At what biaxial strain in the (0001) plane does Ga2AsN (P3m1) have a volume per atom of 17.3 Å³, within 0.1 Å³? This is determined by calculation, using PET-MAD-S 1.6 in UPET. For this study, calculations are possible at -2.4, -1.2, 0, +1.2 and +2.4 % and at no other setting.

We began at -2.4 %, which gives 16.1 Å³. It is known that stretching a crystal usually gives it more volume. As the present value is too low, the next run uses 0 %, which returns 16.7 Å³. A straight line through the last two runs suggests +2.4 %. The nearest setting that can be used is +2.4 %, giving 17.3 Å³. This meets the target of 17.3 Å³ within tolerance. The search is complete after three runs.